Looking through crystals that contain magnesium for the right band gap

The task is to pick out, from 12 crystals that contain magnesium, one with a band gap of 2.4 eV within 0.2 eV. The candidates are calculated singly with PBEsol in CP2K.

From previous calculations we know the volume per atom for every candidate. Here they are:

| candidate | structure | volume per atom (Å³) |
|---|---|---|
| Mg2TiSiO6 | R3 | 9.651 |
| MgHfN2 | R-3m | 11.213 |
| BaMgSn2O6 | P4/mmm | 13.893 |
| KMgF3 | cubic perovskite | 13.017 |
| MgZnF4 | I4_1md | 11.523 |
| MgIn2O4 | I4/mmm | 11.772 |
| Mg2GeSnSe6 | R3 | 24.181 |
| CaMgTe4 | P2_1/c | 32.455 |
| MgCo6Ge6 | P6/mmm | 12.976 |
| MgSc4P4O | P-43m | 18.683 |
| MgZnGe2O6 | R3 | 10.165 |
| MgCuSn | half-Heusler | 20.354 |

For crystals that contain magnesium, past results suggest that a smaller band gap usually comes with a larger volume per atom. We pick candidates with that in mind.

The search opens with BaMgSn2O6. Its band gap is 0.6 eV.

Too low. Going to a smaller volume per atom, we tried MgZnGe2O6 (10.165 Å³) and got 2.5 eV.

That matches the target of 2.4 eV, so this crystal is our answer and the search is done.